Finding a match for a specified surface energy among films that contain strontium

To find a crystal among 9 films that contain strontium whose surface energy equals 0.996 J/m² within 0.020 J/m², we calculated the surface energy candidate by candidate using PET-MAD-S 1.6 in UPET. Values of the mean nearest-neighbour distance for all candidates are available from earlier calculations and are listed below.

```json
[
  {"candidate": "SrSi2(11-20)", "crystal structure": "R-3m", "film": "9.7 Å", "mean nearest-neighbour distance (Å)": 2.6233},
  {"candidate": "Sr2MgSb2(010)", "crystal structure": "Cmc2_1", "film": "8.8 Å", "mean nearest-neighbour distance (Å)": 3.0071},
  {"candidate": "SrLa(11-20)", "crystal structure": "WC type", "film": "7.7 Å", "mean nearest-neighbour distance (Å)": 3.6409},
  {"candidate": "SrNi2Ge2(100)", "crystal structure": "I4/mmm", "film": "8.4 Å", "mean nearest-neighbour distance (Å)": 2.4558},
  {"candidate": "SrZrPI(11-20)", "crystal structure": "R3m", "film": "4.0 Å", "mean nearest-neighbour distance (Å)": 2.7339},
  {"candidate": "SrLaBi(100)", "crystal structure": "I4/mmm", "film": "4.9 Å", "mean nearest-neighbour distance (Å)": 3.3351},
  {"candidate": "SrHfRu4Si4(010)", "crystal structure": "C2/m", "film": "8.3 Å", "mean nearest-neighbour distance (Å)": 2.4451},
  {"candidate": "BaSrI2F2(11-20)", "crystal structure": "R-3m", "film": "4.3 Å", "mean nearest-neighbour distance (Å)": 2.8291},
  {"candidate": "SrGeF6(110)", "crystal structure": "Fm-3m", "film": "8.9 Å", "mean nearest-neighbour distance (Å)": 1.8685}
]
```

Earlier results for films that contain strontium link a larger mean nearest-neighbour distance to a lower surface energy in most cases, and this tendency served as a guide in choosing among them. The initial calculation, for Sr2MgSb2(010), gives 0.658 J/m². The value falls short of the target, and we therefore selected SrZrPI(11-20), whose mean nearest-neighbour distance of 2.7339 Å is smaller. Its calculation gives 0.718 J/m². As the value lies below the target, the search continued with SrNi2Ge2(100), which has a smaller mean nearest-neighbour distance of 2.4558 Å and gives 1.083 J/m². The value exceeds the target, and we therefore selected SrSi2(11-20), whose mean nearest-neighbour distance of 2.6233 Å is larger. Its calculation gives 0.993 J/m². With agreement within the tolerance, this crystal is the one sought, found after four runs.